This section finds the biaxial strain in the (0001) plane giving ScInN2 (P3m1) a volume per atom of 14.507 Å³, within 0.020 Å³, using PBEsol calculations in Quantum ESPRESSO 7.5. The data set contains runs at -3, -2, -1 and 0 % and at no other settings.

Run 1: -1 %, result 14.647 Å³. -3 % is chosen next. The value so far is too high, and stretching a crystal usually gives it more volume. The run with -3 % gives 14.378 Å³. Fitting a straight line to the last two results puts the target near -2.0 %. The run at -2 %, the closest available setting, gives 14.521 Å³. This value meets the target within the tolerance, and the search is finished after three runs.